**How I found the strain along [001] under uniaxial stress for a chosen transverse strain in HfTi7O16 (P1)**

I searched for the strain along [001] under uniaxial stress at which the transverse strain of HfTi7O16 (P1) comes to 0.38 %, with a tolerance of 0.08 %, running PBEsol in VASP 6.6.1. Runs are only possible at -2, -1, +1 and +2 %, so I'll stick to those.

My first run was at +1 %, which gives -0.38 %. So far the value is too low. We know that a crystal that is stretched in one direction usually shrinks across it, so the next setting I tried was -2 %. It gave 0.77 %. Fitting a straight line to the last two points puts the target near -1.0 %, so I ran the closest available setting, -1 %, and got 0.39 %. That is within the tolerance, so I stopped there.